Finding a crystal with a target minimum direct gap among crystals with the zinc-blende structure

Among 15 crystals with the zinc-blende structure, we search for one with a minimum direct gap of 2.9 eV, within 0.2 eV, calculating each candidate in turn with HSEsol in VASP. We take the structures as relaxed with PBE and do not relax them again. The search can draw on the mean atomic mass, known for all candidates and listed below.

| candidate | mean atomic mass (u) |
|---|---|
| CdS | 72 |
| CuCl | 49 |
| BN | 12 |
| BSb | 66 |
| CuBr | 72 |
| CdTe | 120 |
| MgTe | 76 |
| BeSe | 44 |
| AlAs | 51 |
| ZnTe | 96 |
| GaN | 42 |
| GaAs | 72 |
| TiGe | 60 |
| ZnSe | 72 |
| GaP | 50 |

For crystals with the zinc-blende structure, earlier results link the two properties in opposite directions: where the mean atomic mass is higher, the minimum direct gap is mostly smaller. That pattern steers the search.

The first candidate is CdS, and its minimum direct gap comes out at 1.9 eV.

The result falls short. The next candidate, TiGe, has a lower mean atomic mass of 60 u and yields 0.7 eV.

TiGe goes the wrong way, which shows that the mean atomic mass alone does not decide the outcome. We carry on. To raise the value, we try GaN, with a mean atomic mass of 42 u, which is lower. It returns 2.7 eV.

The result meets the target of 2.9 eV, so this crystal is the answer.